## A search among crystals that contain mercury for a specified effective hole mass

This brief records a search among 13 crystals that contain mercury for an effective hole mass of 0.250 mₑ (tolerance 0.009 mₑ). Each candidate is calculated in turn with VASP at the r2SCAN level. Earlier calculations provide the band gap for every candidate, as given in the following table.

| candidate | structure | band gap (eV) |
|---|---|---|
| Mg5Cd6HgTe6S6 | P31m | 0.88 |
| MgHg2PbTe4 | R3m | 0.47 |
| ZnCdHgTe3 | Imm2 | 0.64 |
| ZnCd2HgSe4 | P3m1 | 0.54 |
| ZnCd4HgTe3Se3 | Cm | 0.52 |
| Zn3HgTeSe3 | Cm | 0.86 |
| MgCdHg2SeS3 | Pm | 0.65 |
| MgHgTe2 | I-42d | 1.23 |
| Zn2CdHg3Te6 | Cm | 0.42 |
| Hg2Pb6Se5S3 | Pm | 1.16 |
| Zn4Hg2Te4SeS | C2 | 0.64 |
| MgCd4HgSe3S3 | Cm | 1.17 |
| AgHgSCl | Pmma | 1.68 |

In earlier results for crystals that contain mercury, the band gap and the effective hole mass mostly rise together, so that a larger band gap tends to accompany a larger effective hole mass. This informs the choice of candidate.

1. The first result, for AgHgSCl, is 1.528 mₑ.
2. Being too high, the last result points to a smaller band gap. Zn2CdHg3Te6, with 0.42 eV, is calculated next and gives 0.113 mₑ.
3. On a linear estimate from the last two results, a band gap of roughly 0.54 eV is required. The nearest remaining candidate is ZnCd2HgSe4, at 0.54 eV, which yields 0.180 mₑ.
4. Drawing a straight line through the last two points gives a band gap of approximately 0.67 eV. Among the candidates not yet calculated, MgCdHg2SeS3 (0.65 eV) is nearest, and it gives 0.247 mₑ.

This crystal therefore meets the requirement, and the search concludes after four runs.